This search covers 11 crystals that contain magnesium and targets a formation energy of -0.5016 eV/atom within 0.1000 eV/atom. The formation energy is calculated for each candidate in turn, with LDA in VASP 6.6.1.

For each candidate, the mean nearest-neighbour distance is already known from earlier calculations:

```
candidate,structure,mean nearest-neighbour distance (Å)
Mg5Au,R32,2.96
Mg2CuAg3,R-3m,2.69
MgGaInO4,R3m,1.97
MgSi2O4,Imma,1.78
Mg3Cd4HgSe8,Pm,2.57
Mg4Si3GeN8,P1,1.82
Mg3Cu5,C222,2.58
Mg2SnPCl3,P4/mmm,2.67
MgHgTeSe,P4/mmm,2.86
MgCd2HgSe4,I-42m,2.57
Mg4ZnCdO6,P2/m,2.09
```

Since earlier results for crystals that contain magnesium mostly pair a larger mean nearest-neighbour distance with a higher formation energy, we choose candidates accordingly.

Starting with Mg4ZnCdO6, we obtain a formation energy of -2.5275 eV/atom. Since the value falls short, we try Mg5Au, whose mean nearest-neighbour distance is larger at 2.96 Å. It gives -0.2122 eV/atom. The last two results point, on a straight line, to a mean nearest-neighbour distance of about 2.85 Å. The nearest remaining crystal is MgHgTeSe, with 2.86 Å, giving -0.5412 eV/atom. This is the crystal we were after, which completes the search.